I looked for a crystal among 11 crystals that contain silicon whose minimum direct gap is 7.04 eV, allowing 0.20 eV either way, using G0W0@PBE in ABINIT on one candidate at a time. The crystal structures were relaxed beforehand with PBE, not with the method used here. The mean atomic mass is already known for every candidate and is listed below.

```json
[
  {"candidate": "SiO2", "structure": "Fd-3m", "mean atomic mass (u)": 20.03},
  {"candidate": "SiGe", "structure": "zinc blende", "mean atomic mass (u)": 50.36},
  {"candidate": "SnSiO4", "structure": "F-43m", "mean atomic mass (u)": 35.13},
  {"candidate": "SiC", "structure": "P3m1", "mean atomic mass (u)": 20.05},
  {"candidate": "TiPtSi", "structure": "half-Heusler", "mean atomic mass (u)": 90.34},
  {"candidate": "MgSiN2", "structure": "P3m1", "mean atomic mass (u)": 20.10},
  {"candidate": "ZrPtSi", "structure": "half-Heusler", "mean atomic mass (u)": 104.80},
  {"candidate": "HfNiSi", "structure": "half-Heusler", "mean atomic mass (u)": 88.42},
  {"candidate": "HfSiO4", "structure": "Cmmm", "mean atomic mass (u)": 45.10},
  {"candidate": "ZrSiO4", "structure": "Cmmm", "mean atomic mass (u)": 30.55},
  {"candidate": "Si3Ge", "structure": "P-4m2", "mean atomic mass (u)": 39.22}
]
```

In earlier results for crystals that contain silicon, the mean atomic mass and the minimum direct gap mostly move in opposite directions, with a higher mean atomic mass usually meaning a smaller minimum direct gap. This guides my choice. My first calculation is for Si3Ge. The result is 1.17 eV. That is too low, so I take a crystal with a lower mean atomic mass: SiO2, with 20.03 u. It gives 8.40 eV. Going by a straight line through the last two results, the target lies near a mean atomic mass of 23.64 u. The closest remaining candidate is MgSiN2, at 20.10 u, which gives 2.81 eV. The value falls short, so the next candidate is SiC, with the lower mean atomic mass of 20.05 u. I get 3.11 eV. The search did not reach 7.04 eV. Based on what I have computed and on the rule behind the search, the mean atomic mass should be somewhere between 20.03 u and 20.05 u. None of the untested candidates lies in that range. My closest result is 8.40 eV, which I obtained for SiO2.